Data on W2Mo (Fmmm): thickness of a film with (010) faces and the resulting density of states near the Fermi level

The question is which thickness of a film with (010) faces gives W2Mo (Fmmm) a density of states near the Fermi level of 0.89 states/eV per atom, within 0.01 states/eV per atom. It is answered by calculations with PBE, carried out in CP2K. Before these calculations, the crystal structures were relaxed with PBEsol. Calculations are available only at the following settings: 4.5, 6.7, 8.9 and 11.1 Å.

Starting at 8.9 Å, the result is 0.84 states/eV per atom.

The value is too low. As a single run gives no direction, a second is made at 11.1 Å, giving 0.71 states/eV per atom.

Reversing direction, the next run is made at 4.5 Å, and gives 0.97 states/eV per atom.

The target is enclosed by the runs at 4.5 Å and 8.9 Å, so the search moves to 6.7 Å. This gives 0.88 states/eV per atom.

This is within the tolerance, and the search ends after four runs.